### Finding the pressure that gives TiO2 (P6_3/mmc) a target lattice parameter c

The task is to find the pressure at which the lattice parameter c of TiO2 (P6_3/mmc) reaches 9.565 Å, within 0.010 Å. Each run is a PBEsol+U calculation in SIESTA 5.4.2. The workflow accepts 0, 2, 4, 6 and 8 GPa as settings and no others.

A first calculation at 6 GPa gives 9.504 Å. 2 GPa is chosen next because the value is too low and pressure usually shortens the lattice parameters. The calculation returns 9.632 Å.

The last two runs define a straight line that meets the target at about 4.1 GPa. The nearest possible setting, 4 GPa, yields 9.564 Å. That lies within the tolerance, which ends the search.

For reference, the runs described above appear below in the order of execution.

```
pressure (GPa)  c (Å)
6               9.504
2               9.632
4               9.564
```